The task is to determine the pressure that brings the lattice parameter c of Zn5CdS6 (P3m1) to 19.02 Å ± 0.01 Å, by calculations with r2SCAN in GPAW 26.7.0. Runs can be performed at 0, 0.5, 1 and 1.5 GPa and at no other settings.

Starting at 0 GPa, the calculation returns 19.05 Å. The current result is too high, and pressure usually shortens the lattice parameters. This points to 1 GPa as the next setting. The run there gives 18.98 Å. The last two runs, joined by a straight line, meet the target near 0.43 GPa. Of the available settings, 0.5 GPa is closest. It gives 19.01 Å. With the target at 19.02 Å, the result falls within the tolerance. The search therefore stops.